## GeBi2I2 (R-3m): choosing the biaxial strain in the (0001) plane to reach a target volume per atom

The question here is at which biaxial strain in the (0001) plane the volume per atom of GeBi2I2 (R-3m) reaches 33.714 Å³, within 0.100 Å³. We answer it with PBE+D3(BJ) calculations in VASP 6.6.1. The choice is limited to -2.4, -1.2, 0, +1.2 and +2.4 %. Runs at other settings are not possible.

Our starting point is -2.4 %, which gives 32.540 Å³.

The result so far is too low, and stretching a crystal usually gives it more volume. On that basis the search continues with 0 %, which returns 33.521 Å³.

We need to go further in the same direction, and +1.2 % gives 33.999 Å³.

No setting reaches the target of 33.714 Å³ within the tolerance. The neighbouring settings 0 % and +1.2 % give results on either side of it, but neither is close enough. The closest is 0 %, with 33.521 Å³. A straight line between the two results reaches the target at about +0.5 %.

All runs from this section are summarised below, listed in the order in which they were done.

| strain (%) | volume per atom (Å³) |
|---|---|
| -2.4 | 32.540 |
| 0 | 33.521 |
| 1.2 | 33.999 |